Among 11 crystals of space group P4_2/mcm, we look for a band gap on the k-point mesh of 3.34 eV, allowing 0.10 eV. Candidates are calculated one after another with PBE+U in VASP. A gap below 0.1 eV counts as zero.

For each candidate, the volume per atom is already known from earlier calculations:

| candidate | volume per atom (Å³) |
|---|---|
| KVF6 | 16.8 |
| TaFeF6 | 12.7 |
| LaMnF6 | 13.9 |
| TaMnF6 | 13.1 |
| CsVF6 | 20.6 |
| YNiF6 | 12.2 |
| YMnF6 | 12.4 |
| NbCoF6 | 12.5 |
| LaCoF6 | 13.7 |
| LuNiF6 | 11.7 |
| VAuF6 | 14.2 |

Among crystals of space group P4_2/mcm, a larger volume per atom has mostly gone with a larger band gap on the k-point mesh in earlier results. We use this to pick candidates.

Our first calculation, for TaMnF6, yields 0.35 eV. Since the value falls short, we try CsVF6, whose volume per atom is larger at 20.6 Å³. It gives 3.35 eV. With this result the crystal meets the target of 3.34 eV, and we stop after two runs.